# Screening crystals of three elements by their maximum zone-centre phonon frequency without LO shift

We wish to identify which of 15 crystals of three elements comes within 10.0 cm⁻¹ of a maximum zone-centre phonon frequency without LO shift of 241.9 cm⁻¹. Each candidate is calculated separately in GPAW 26.7.0 with PBEsol.

The table below lists the mean nearest-neighbour distance of each candidate, as known from earlier calculations.

| candidate | mean nearest-neighbour distance (Å) |
|---|---|
| Na2MgSe2 (Ibam) | 2.6862 |
| TaVC2 (P4/mmm) | 2.1538 |
| Mg6AsP3 (R-3m) | 2.5929 |
| NiRuSi4 (P4/mmm) | 2.3569 |
| BaPd2P2 (P4/mmm) | 2.6237 |
| Ge3SeS2 (P-3m1) | 2.6906 |
| SrCd2P2 (P-3m1) | 2.7072 |
| In3AsP2 (I4/mmm) | 2.7201 |
| TaRuSb (half-Heusler) | 2.6490 |
| AlNiRu (P3m1) | 2.5053 |
| Cd2AgSn (F-43m) | 3.0257 |
| AlInP2 (P-4m2) | 2.4205 |
| BeCd2Se3 (I-4m2) | 2.4519 |
| AlCuRu (half-Heusler) | 2.4321 |
| LiAg2Sb (Heusler) | 2.8743 |

Earlier results for crystals of three elements show that those with a larger mean nearest-neighbour distance mostly have a lower maximum zone-centre phonon frequency without LO shift. We use this trend to guide our choice.

1. To begin with, we calculate AlCuRu and find a maximum zone-centre phonon frequency without LO shift of 288.4 cm⁻¹.
2. Because this is too high, the next run is for AlNiRu, a crystal with a larger mean nearest-neighbour distance (2.5053 Å). It yields 374.6 cm⁻¹.
3. Contrary to the rule of thumb, AlNiRu moves the result away from the target. We should keep in mind that other factors besides the mean nearest-neighbour distance play a part. Since the value is too high, the next candidate should have a larger mean nearest-neighbour distance. We take SrCd2P2 (2.7072 Å) and find 255.9 cm⁻¹.
4. A linear estimate from the last two results suggests a mean nearest-neighbour distance of roughly 2.7310 Å. Among those left, In3AsP2 is the nearest, at 2.7201 Å. Its result is 243.7 cm⁻¹.

Since the value lies within the tolerance, this is the crystal we set out to find. In total the search required four runs.